Finding the biaxial strain in the (0001) plane that gives Se (P3_221) a wanted minimum direct gap

Question: what biaxial strain in the (0001) plane gives Se (P3_221) a minimum direct gap of 0.53 eV, within 0.02 eV? Runs at several settings with LDA in FLEUR MaX-R8.1 answer it. The crystal structures were relaxed beforehand with PBE+D3(BJ), a different method from the one used for these values. The available settings are -2, -1, 0, +1 and +2 %. Runs at other values are not possible.

Run 1 is at +2 %. It gives 0.62 eV. First run: extreme setting, value too high. Only the settings on one side remain, so 0 % comes next. Result: 0.43 eV. A linear estimate through the two latest runs points to about +1.1 %. Taking the nearest setting, +1 %, we obtain 0.52 eV. This is within the tolerance, so the search stops here.